This search covers 15 films that contain arsenic. The target is an ionisation energy of 5.145 eV, within 0.060 eV, calculated with PBEsol in GPAW for one candidate at a time. Values of mean nearest-neighbour distance from prior calculations are available for all candidates:

| candidate | crystal structure | film | mean nearest-neighbour distance (Å) |
|---|---|---|---|
| MgGeAs2(110) | I-42d | 4.2 Å | 2.40 |
| Ga2InSbAs2(11-20) | P3m1 | 8.4 Å | 2.51 |
| Li2AlAuAs2(11-20) | R3m | 8.5 Å | 2.50 |
| Al3As2P(11-20) | P3m1 | 7.9 Å | 2.39 |
| AlGa2As3(010) | Cm | 6.0 Å | 2.46 |
| GaAlAs2(11-20) | R3m | 12.0 Å | 2.45 |
| BAs(110) | zinc blende | 6.8 Å | 2.02 |
| Li2AlGa2As(11-20) | P3m1 | 4.3 Å | 2.57 |
| BeGeAs2(11-20) | R3m | 7.6 Å | 2.27 |
| AlGaSbAs(11-20) | P3m1 | 4.2 Å | 2.46 |
| ScAlIn2As4(11-20) | P3m1 | 10.6 Å | 2.54 |
| Ga4InAs5(100) | I-4 | 13.7 Å | 2.50 |
| In3Sb2As(010) | Imm2 | 20.3 Å | 2.69 |
| Ga4InSb2As3(010) | Cm | 6.3 Å | 2.51 |
| ZnGeAsP(11-20) | R3m | 3.9 Å | 2.29 |

Among films that contain arsenic, a larger mean nearest-neighbour distance has in earlier results mostly gone with a lower ionisation energy. The search makes use of this.

The search begins with Ga2InSbAs2(11-20). Its ionisation energy is calculated as 4.796 eV. The value lies below the target. The next candidate has a smaller mean nearest-neighbour distance: MgGeAs2(110), at 2.40 Å, which gives 5.409 eV. From a straight line through the last two points, a mean nearest-neighbour distance of about 2.45 Å is expected to meet the target. GaAlAs2(11-20) comes closest at 2.45 Å and gives 5.155 eV. GaAlAs2(11-20) meets the target with 5.155 eV, after three runs.